## Searching crystals of four elements for the desired minimum direct gap

The aim here is to find which of 13 crystals of four elements has a minimum direct gap of 3.501 eV within 0.100 eV, calculating the minimum direct gap with PBEsol in VASP for one candidate at a time. Known from earlier work, the mean nearest-neighbour distance of each candidate appears in the table below.

| candidate | mean nearest-neighbour distance (Å) |
|---|---|
| MgAlGaO4 (Imma) | 1.9409 |
| RbBa4Sb3O (I4/mcm) | 2.8608 |
| Ba2InSbO6 (Fm-3m) | 2.1948 |
| ZrTi2SnO8 (I-4) | 1.8949 |
| Mg2GaAgS4 (Pmn2_1) | 2.3441 |
| Hf4ZnCdO10 (Amm2) | 2.0187 |
| Ca6As2Br3Cl3 (Pmmm) | 2.8651 |
| LaYSc2O6 (P4/mmm) | 2.1648 |
| CuBC4N4 (P-43m) | 1.2797 |
| Lu2MgSnO6 (P4/mmm) | 2.0472 |
| Li3TaTe2Se2 (Cmm2) | 2.5177 |
| CaGeBH (P3m1) | 1.7285 |
| YbYAl2O6 (P-3m1) | 1.9258 |

Since earlier results for crystals of four elements mostly pair a larger mean nearest-neighbour distance with a smaller minimum direct gap, candidates were chosen with this in mind.

1. The search begins with Li3TaTe2Se2, which gives a minimum direct gap of 2.304 eV.
2. As the result falls short of the target, Hf4ZnCdO10, with a smaller mean nearest-neighbour distance of 2.0187 Å, is calculated next and gives 3.594 eV.

This crystal meets the target within the tolerance and ends the search.